Which of 10 crystals of space group Fmmm that contain palladium has a volume per atom of 13.188 Å³, within 0.500 Å³? The volume per atom is calculated with PET-OMat-S in UPET 0.3.1, one candidate at a time. Known values of mean atomic mass for all candidates are given below.

| candidate | mean atomic mass (u) |
|---|---|
| Pd3PtS4 | 80 |
| NaPdPb | 112 |
| SrPd2As2 | 90 |
| PdPt3S4 | 102 |
| CoPdB | 59 |
| Fe2Pd | 73 |
| BaPd2As2 | 100 |
| Co7Pd | 65 |
| Mn2Fe3Pd7 | 85 |
| Cs2PdPt2Se4 | 120 |

Earlier results for crystals of space group Fmmm that contain palladium show that a higher mean atomic mass mostly comes with a larger volume per atom. This trend guides the choice of candidates.

1. The calculation for Mn2Fe3Pd7, chosen first, gives a volume per atom of 14.555 Å³.
2. With the result too high, the search turns to a lower mean atomic mass. Pd3PtS4, with 80 u, gives 19.247 Å³.
3. For Pd3PtS4, the result departed from the target, in contrast to the expected trend. This shows that the mean atomic mass alone does not decide the result. The search continues. Since the value exceeds the target, a crystal with a lower mean atomic mass is chosen next. This is CoPdB, at 59 u, which gives 10.467 Å³.
4. Linear estimation from the last two results places the target near a mean atomic mass of 66 u. The closest remaining candidate is Co7Pd, at 65 u, which gives 11.505 Å³.
5. The linear estimate from the last two results is a mean atomic mass of about 75 u. Fe2Pd, with 73 u, is the nearest remaining candidate. Its result is 13.219 Å³.

This crystal therefore meets the criterion, and the search stops after five runs.